### Search for the share of Te replaced by S that gives CdTe (zinc blende) a target density

Target: a density of 5.1 g/cm³ for CdTe (zinc blende), within 0.1 g/cm³, reached by adjusting the share of Te replaced by S. Each run is an SCAN+rVV10 calculation in VASP 6.6.1. The available settings are limited to 0, 25, 50, 75 and 100 %.

The first run is made at 25 %. Result: 5.6 g/cm³.

The value is too high, and the direction to go is not yet clear. A second run at 0 % gives 5.8 g/cm³.

The last step went the wrong way. On the other side, 75 % gives 5.1 g/cm³.

With this, the target of 5.1 g/cm³ is matched within the tolerance. The search ends here.